Calculations with optB88-vdW (VASP 6.6.1) were used to establish which biaxial strain in the (001) plane brings the Fermi velocity of Li (bcc) to 8.298 ×10⁵ m/s, with a tolerance of 0.010 ×10⁵ m/s. At -4.5, -3, -1.5 and 0 %, and at no other setting, runs could be performed.

Starting at 0 %, the calculation yields 8.336 ×10⁵ m/s. Here the opening run sat at a limit of the range and came out too high. The search therefore turns to the remaining side, where -3 % gives 8.200 ×10⁵ m/s.

Joining the last two runs by a straight line gives an estimate of about -0.8 %, and the closest setting that can be used, -1.5 %, gives 8.295 ×10⁵ m/s. With this value inside the tolerance, the search is complete.